Selecting from sheets that contain lead by minimum direct gap

Among 13 sheets that contain lead, we seek one with a minimum direct gap of 1.3 eV ± 0.1 eV, computing candidates in turn with LDA using CP2K 2026.2. Earlier calculations give the mean nearest-neighbour distance of each candidate:

```
candidate,form,mean nearest-neighbour distance (Å)
TiPbI3Cl3,single layer,2.55
MgPbO2,single layer,2.07
Pb4SeS3,single layer,2.72
PbTe,single layer,2.94
PbBi2Te4,2 layers,3.09
PbSb2Te4,2 layers,3.06
CdPbO2,single layer,2.21
ZrPbS2F2,single layer,2.38
PbO,2 layers,2.19
Sn3PbO4,single layer,2.18
SnPbO2,4 layers,2.23
GePb3Se4,single layer,2.73
ZnPbTe2,2 layers,2.71
```

The choice is guided by earlier results for sheets that contain lead: those with a larger mean nearest-neighbour distance mostly have a smaller minimum direct gap. The calculation begins with MgPbO2 and yields 3.3 eV. Since the value lies above the target, we turn to GePb3Se4, whose mean nearest-neighbour distance is larger at 2.73 Å. It gives 0.9 eV. A linear estimate places the target near a mean nearest-neighbour distance of 2.62 Å. The closest remaining candidate, TiPbI3Cl3 at 2.55 Å, yields 1.2 eV. The search stops here: this is the crystal sought.